## Target band gap: candidates among crystals that contain zinc

Using CP2K with PBE+D3(BJ), we calculate the band gap of 12 crystals that contain zinc one by one until one comes to 1.2 eV, within 0.1 eV. Structures used here come from earlier relaxations with PBEsol.

The mean atomic masses of the candidates, known in advance, are:

```
candidate,structure,mean atomic mass (u)
ZnCdC2O6,R-3,29.8
MgZnGeO4,Imma,32.3
ZnS,wurtzite,48.7
MgZnO2,Amm2,30.4
MgZn4CdO6,R3,41.2
ZnAl4CdO8,Cm,29.6
ZnCdHgTe3,P3m1,126.9
MgZnO2,R3m,30.4
ZnHgSiSe2S2,P-4,73.7
Mg2Zn3O5,R3m,32.5
ZnF2,rutile,34.5
Zn2SeS,R-3m,60.4
```

Earlier results for crystals that contain zinc show that those with a higher mean atomic mass mostly have a smaller band gap. This guides the choice of candidates. First, ZnAl4CdO8: the result is 2.1 eV. Since the value is above the target, we turn to ZnS, with a higher mean atomic mass of 48.7 u. It returns 2.2 eV. ZnS did not follow the expected trend: its result lies further from the target. Other factors besides the mean atomic mass matter, and the search continues. To bring the value down, the next candidate has a higher mean atomic mass. This is ZnHgSiSe2S2 at 73.7 u, giving 1.2 eV. That meets the target of 1.2 eV within the tolerance. The search ends here, after three runs.